## Adjusting the share of W replaced by Mo to set the lattice parameter c of WO3 (P4/ncc)

To find the share of W replaced by Mo for which the lattice parameter c of WO3 (P4/ncc) equals 8.058 Å within 0.030 Å, we run a series of HSE06 calculations in the unnamed plane-wave code. We can run calculations at 0, 25, 50, 75 and 100 %, and at no other settings.

A first calculation at 100 % yields 8.519 Å. With the first run already at an end of the range and its value too high, there was just one direction left to go. Moving that way to 50 % gave 8.171 Å. A linear estimate through the two most recent results points to about 34 %. At 25 %, the nearest setting available, we get 8.051 Å. That is within the tolerance, so the search stops here.